Search over strain along [010] under uniaxial stress for a chosen density of Si8GeSn3 (Cm)

At which strain along [010] under uniaxial stress does the density of Si8GeSn3 (Cm) reach 3.836 g/cm³, within 0.004 g/cm³? I answer this with PBEsol calculations in VASP 6.6.1. In this workflow I am limited to the settings -2, -1, 0, +1 and +2 %.

My first run is at 0 % and gives 3.859 g/cm³. The value so far is too high. Since stretching a crystal usually lowers its density, I moved to +2 %, which gave 3.816 g/cm³. A straight line through the last two runs reaches the target at about +1.1 %. The nearest available setting is +1 %, which gives 3.836 g/cm³. The search is complete after three runs, as the result falls within the tolerance.